This search goes through 15 crystals of space group I-42m to find one whose formation energy is -0.3238 eV/atom, within 0.0800 eV/atom. Candidates are run one at a time with r2SCAN in the unnamed code. For each candidate, the mean nearest-neighbour distance is already available from earlier calculations. The values are as follows.

```json
[
  {"candidate": "Mg2InAgS4", "mean nearest-neighbour distance (Å)": 2.4696},
  {"candidate": "CaRu4Sn6", "mean nearest-neighbour distance (Å)": 2.6610},
  {"candidate": "Cu2HgSiTe4", "mean nearest-neighbour distance (Å)": 2.5962},
  {"candidate": "BaNa2SiSe4", "mean nearest-neighbour distance (Å)": 2.5579},
  {"candidate": "Mg2AlAgS4", "mean nearest-neighbour distance (Å)": 2.3449},
  {"candidate": "TiZnCu2S4", "mean nearest-neighbour distance (Å)": 2.2973},
  {"candidate": "Mg2GaAgS4", "mean nearest-neighbour distance (Å)": 2.3596},
  {"candidate": "Cu2HgSnS4", "mean nearest-neighbour distance (Å)": 2.3573},
  {"candidate": "BaCaTi2O6", "mean nearest-neighbour distance (Å)": 2.1000},
  {"candidate": "Cu2HgGeTe4", "mean nearest-neighbour distance (Å)": 2.6129},
  {"candidate": "InAgHg2Te4", "mean nearest-neighbour distance (Å)": 2.8091},
  {"candidate": "Cu3SbTe4", "mean nearest-neighbour distance (Å)": 2.5963},
  {"candidate": "MgCd2HgS4", "mean nearest-neighbour distance (Å)": 2.4878},
  {"candidate": "ZrSn3O8", "mean nearest-neighbour distance (Å)": 2.0134},
  {"candidate": "AlGaIn2Te4", "mean nearest-neighbour distance (Å)": 2.8301}
]
```

The search is guided by a trend seen in earlier results for crystals of space group I-42m. Those with a larger mean nearest-neighbour distance mostly also have a higher formation energy.

We start with TiZnCu2S4, which gives -0.9240 eV/atom.

The target lies above this result, so the search continues with Mg2InAgS4, which has a larger mean nearest-neighbour distance of 2.4696 Å. It yields -1.1301 eV/atom.

Against the rule of thumb, Mg2InAgS4 takes us further from the target. Clearly other factors matter besides the mean nearest-neighbour distance, so the search continues. Since the value is too low, we pick CaRu4Sn6, whose mean nearest-neighbour distance is larger at 2.6610 Å. The calculation gives -0.2683 eV/atom.

That is close enough: CaRu4Sn6 gives -0.2683 eV/atom. The search took three runs.